The aim is to find the share of Sr replaced by Mg giving SrO (rock salt) a transverse speed of sound of 4.9 km/s, accurate to 0.1 km/s. Each run is an r2SCAN calculation in VASP. Only the settings 0, 25, 50 and 75 % are available for runs.

Starting at 50 %, the result is 4.2 km/s. The value is too low, but one run alone does not tell us which way to move. A second run at 75 % gives 4.9 km/s. The result lies within the tolerance, which ends the search after two runs.